**Screening crystals of space group I4/mmm by volume per atom**

Which of 11 crystals of space group I4/mmm has a volume per atom of 17.98 Å³, within 0.40 Å³? The volume per atom is calculated with PBE in VASP, one candidate at a time.

Each candidate's mean atomic mass is known in advance and listed below.

```
candidate      mean atomic mass (u)
Ag4AsI                          106
HoV4Si8                          46
Al3Ru2                           57
Ag                              108
Li2CuF3                          22
Ba2Ti2Co2As4O                    73
HfNb2N3                          68
NdMn4Al8                         45
EuGa4                            86
YGa8Ni4                          68
LaNi2Si2                         62
```

For crystals of space group I4/mmm, earlier results show mean atomic mass and volume per atom mostly rising together. A higher mean atomic mass therefore points to a larger volume per atom. The first run, on HfNb2N3, yields 11.18 Å³. Since the result lies below the target, Ag comes next, with a higher mean atomic mass of 108 u. Its value is 17.96 Å³. This is the crystal the search was looking for.